**Finding the volume per atom that gives BaS (rock salt) a chosen band gap**

The question here is at which volume per atom the band gap of BaS (rock salt) reaches 2.01 eV, to within 0.01 eV. We answer it with PBE+D4 calculations in VASP. Runs were not possible at arbitrary settings. We could use 30.948, 31.925, 32.576, 32.902 and 34.857 Å³ and no others.

At 32.576 Å³, the starting point, the calculation yields 2.11 eV. The result lies above the target, but from a single run the right direction is unknown. A run at 32.902 Å³ gives 2.12 eV.

That moved us away from the target. We therefore go to the other side, to 31.925 Å³, and get 2.07 eV. From a linear estimate based on the last two runs, about 30.75 Å³ should reach the target. The closest setting available is 30.948 Å³, giving 2.01 eV. The value is within the tolerance, which completes the search after four runs.